Selection by bulk modulus among crystals of two elements

Among 14 crystals of two elements, the one with a bulk modulus of 184 GPa, within 10 GPa, is sought. Candidates are calculated one after another with PBEsol, using the unnamed plane-wave code. Values of shortest interatomic distance from earlier calculations are available for all candidates and are given below.

\begin{tabular}{lr}
\hline
candidate & shortest distance (Å) \\
\hline
Na2S (antifluorite) & 2.81 \\
ScAs (rock salt) & 2.71 \\
Ti3Al (P6\_3/mmc) & 2.79 \\
ScAu (CsCl type) & 2.91 \\
CrGe (P2\_13) & 2.38 \\
Nb3Au (Pm-3n) & 2.59 \\
MgZn2 (P6\_3/mmc) & 2.52 \\
ZrN (rock salt) & 2.28 \\
K2S (antifluorite) & 3.18 \\
CoGe (P2\_13) & 2.36 \\
Al12W (Im-3) & 2.71 \\
VN (P-6m2) & 2.04 \\
NbIr3 (P6\_3/mmc) & 2.72 \\
NbN (rock salt) & 2.19 \\
\hline
\end{tabular}

For crystals of two elements, a larger shortest interatomic distance has in earlier results usually been accompanied by a lower bulk modulus. The next candidate was selected accordingly.

Starting with Al12W, the calculated value is 97 GPa. To raise the result, a candidate with a smaller shortest interatomic distance is selected: MgZn2 (2.52 Å), giving 73 GPa. For MgZn2, the value departs from the target against the expected trend. This shows that other factors besides the shortest interatomic distance play a part. The search continues. Since the result is too low, NbN is chosen next for its smaller shortest interatomic distance of 2.19 Å. Its calculated value is 333 GPa. A linear estimate from the last two results places the target near a shortest interatomic distance of 2.38 Å. The closest remaining candidate is CrGe (2.38 Å), which gives 174 GPa. As the result lies within the tolerance, the search ended with this crystal.